We search 11 crystals that contain hafnium for one with a density of states near the Fermi level of 0.46 states/eV per atom, allowing 0.05 states/eV per atom either way. Each candidate is calculated on its own, with PBE in VASP. Earlier calculations give us the mean nearest-neighbour distance of every candidate, listed here:

```
candidate       structure  mean nearest-neighbour distance (Å)
Zr4HfN5              I4/m                               2.2704
HfCrN2             P4/mmm                               2.1850
HfTa3Si4               Pm                               2.5276
HfPtP2Cl2            P2/m                               2.3935
Hf2Ni2Sn           P4/mbm                               2.6415
Zr2HfIn           Heusler                               3.0674
Hf2Ni              I4/mcm                               2.6928
Ba3Hf3Al2P2         P-4m2                               2.8345
HfTi2TaSi4           Pmm2                               2.6038
HfTiSi       half-Heusler                               2.7060
HfPtRuSi2           I-4m2                               2.4756
```

Here is a helpful pattern from earlier results: among crystals that contain hafnium, the mean nearest-neighbour distance and the density of states near the Fermi level mostly rise together. So we let the mean nearest-neighbour distance guide our choice.

1. We begin with HfTi2TaSi4, and the result is 0.57 states/eV per atom.
2. The value is above the target. We move to a smaller mean nearest-neighbour distance and pick HfTa3Si4, with 2.5276 Å, which gives 0.50 states/eV per atom.

This crystal matches the target of 0.46 states/eV per atom, so we are done after two runs.